We look for the biaxial strain in the (001) plane that brings the density of NiAg4PdSn2 (Pm) to 9.774 g/cm³ (tolerance 0.006 g/cm³), calculating with SevenNet-0 in SevenNet. Keep in mind that runs are restricted to 0, +1, +2 and +3 %.

The first run, at 0 %, gives 9.802 g/cm³. The value so far is too high. Since stretching a crystal usually lowers its density, the next setting to try is +1 %. It gives 9.773 g/cm³. Good enough. The search is finished. For exactly 9.774 g/cm³, interpolation between the runs gives roughly +0.97 %.